We have been determining, by calculation with PBEsol in GPAW, which biaxial strain in its plane gives Sc2TeSe2 (single layer) a band gap of 1.17 eV to within 0.02 eV. The set of settings we were able to run comprises 0, +1.2, +2.4 and +3.6 % and nothing else.

At +3.6 %, the first calculation returned 1.27 eV. Since the first result was too high and had come from a setting at the edge of the range, every remaining candidate lay on a single side of it. The search moved to +2.4 %, and this run gave 1.17 eV. The result matches the target of 1.17 eV within the tolerance, and with two runs made the search was finished.